The search covers 13 crystals that contain tellurium. The goal is a Young's modulus of 76.7 GPa, within 2.0 GPa. One by one, candidates get a vdW-DF-C09 calculation in SIESTA.

Past calculations have worked out the volume per atom for each of these crystals. The table below collects them.

```
candidate	volume per atom (Å³)
In3AgSb2Te2 (P-4m2)	34.653
ZrSnTe4 (P-3m1)	30.673
Al2TeSe (R3m)	28.028
PtTe2 (CdI2 type)	25.014
BaCd2TeC (P3m1)	25.204
GaInTe5 (I-4)	32.150
NiPdTe4 (P2/m)	23.529
Li2SiTe3 (Imm2)	29.452
Cs2HgTe (Heusler)	40.489
Ge3Te2Se (P3m1)	25.930
Zn2TeSe (P3m1)	25.279
In2Te5 (I4/m)	33.598
NbTe2 (P6_3/mmc)	26.605
```

For crystals that contain tellurium, earlier results point one way. When the volume per atom is larger, the Young's modulus is mostly lower. That helps decide which candidate to try.

NbTe2 comes first. It gives 65.1 GPa.

The result is below the target. We turn to a crystal with a smaller volume per atom: NiPdTe4, at 23.529 Å³. Its result is 79.7 GPa.

Draw a straight line through the last two points. It reaches the target at a volume per atom of roughly 24.161 Å³. PtTe2, at 25.014 Å³, is the closest match left. It gives 77.5 GPa.

This crystal is the one that was sought, and the search stops.